# Determination of the strain along a shortest lattice vector under uniaxial stress at which MoTe2 (single layer) attains a given maximum zone-centre phonon frequency without LO shift

At what strain along a shortest lattice vector under uniaxial stress does the maximum zone-centre phonon frequency without LO shift of MoTe2 (single layer) come to 261 cm⁻¹? A result within 1 cm⁻¹ is accepted, and each run is made with MACE-MPA-0 in MACE. It is assumed that runs are possible at 0, +1.2, +2.4 and +4.8 % and at no other settings.

The search is begun at 0 %, where 269 cm⁻¹ is found. The value from the first run, made at a limiting setting, is too high. The search is thus confined to one side, and +2.4 % is tried next, giving 266 cm⁻¹.

The change was in the right direction but too small. A run at +4.8 %, further along, yields 261 cm⁻¹. This value is accepted, as it lies within the tolerance of the target.